### Biaxial strain in the (001) plane required for a chosen in-plane stress in MgZnO2 (P4/mmm)

At what biaxial strain in the (001) plane does the in-plane stress of MgZnO2 (P4/mmm) reach 8.16 GPa, within 1.00 GPa? We answer this with rigid-ion Morse calculations in LAMMPS. Calculations can only be run at the following settings: -3, -1.5, +1.5 and +3 %.

Starting at −3 %, we obtain −12.65 GPa. More stretching needs more tensile stress, as is well established. With the value too low, the search moves to −1.5 % and obtains −5.63 GPa. The last two points, joined by a straight line, meet the target at about +1.4 %. We used +1.5 %, the nearest setting, which gives 4.48 GPa. Linearly, the target should lie near +2.6 %. The closest setting available is +3 %, and it gives 8.00 GPa. Close enough to 8.16 GPa, so the search is complete.